We want a crystal with a band gap of 0.482 eV, within 0.100 eV, from a list of 15 films that contain magnesium. Method: PBEsol, program: Quantum ESPRESSO, one candidate per run.

The table below gives the mean nearest-neighbour distance of each candidate, taken from earlier calculations.

```json
[
  {"candidate": "Li2MgPb(0001)", "crystal structure": "P6_3/mmc", "film": "17.3 Å", "mean nearest-neighbour distance (Å)": 2.846},
  {"candidate": "MgV2O6(110)", "crystal structure": "C2/m", "film": "6.5 Å", "mean nearest-neighbour distance (Å)": 1.714},
  {"candidate": "MgGeN2(010)", "crystal structure": "Pna2_1", "film": "16.6 Å", "mean nearest-neighbour distance (Å)": 1.893},
  {"candidate": "Mg3ZnO4(010)", "crystal structure": "C2/m", "film": "7.5 Å", "mean nearest-neighbour distance (Å)": 2.028},
  {"candidate": "MgZnCdO3(100)", "crystal structure": "Imm2", "film": "8.3 Å", "mean nearest-neighbour distance (Å)": 1.970},
  {"candidate": "MgMnGe(100)", "crystal structure": "P4/nmm", "film": "7.7 Å", "mean nearest-neighbour distance (Å)": 2.524},
  {"candidate": "MgZn2P2(11-20)", "crystal structure": "P-3m1", "film": "5.9 Å", "mean nearest-neighbour distance (Å)": 2.430},
  {"candidate": "MgTiO3(11-20)", "crystal structure": "R-3", "film": "5.1 Å", "mean nearest-neighbour distance (Å)": 1.882},
  {"candidate": "MgZn2Te2Se(010)", "crystal structure": "Imm2", "film": "8.6 Å", "mean nearest-neighbour distance (Å)": 2.541},
  {"candidate": "LiMgSn(110)", "crystal structure": "half-Heusler", "film": "9.0 Å", "mean nearest-neighbour distance (Å)": 2.761},
  {"candidate": "MgPb2(11-20)", "crystal structure": "P-6m2", "film": "6.9 Å", "mean nearest-neighbour distance (Å)": 3.092},
  {"candidate": "MgZnAu2(110)", "crystal structure": "–", "film": "9 Å, Zn at the surface", "mean nearest-neighbour distance (Å)": 2.730},
  {"candidate": "MgSiN2(11-20)", "crystal structure": "R-3m", "film": "4.2 Å", "mean nearest-neighbour distance (Å)": 1.890},
  {"candidate": "MgO(001)", "crystal structure": "rock salt", "film": "10.5 Å", "mean nearest-neighbour distance (Å)": 2.101},
  {"candidate": "MgTa2O6(100)", "crystal structure": "P4_2/mnm", "film": "9.5 Å", "mean nearest-neighbour distance (Å)": 1.913}
]
```

Earlier work on films that contain magnesium suggests a rule of thumb: where the mean nearest-neighbour distance is larger, the band gap is mostly smaller. We follow it here. Run 1 is MgMnGe(100), and the band gap comes out as 0.000 eV. Below target. Next is MgZn2P2(11-20), with a smaller mean nearest-neighbour distance (2.430 Å). Result: 0.570 eV. This one fits 0.482 eV within the tolerance, so the search ends here after two runs.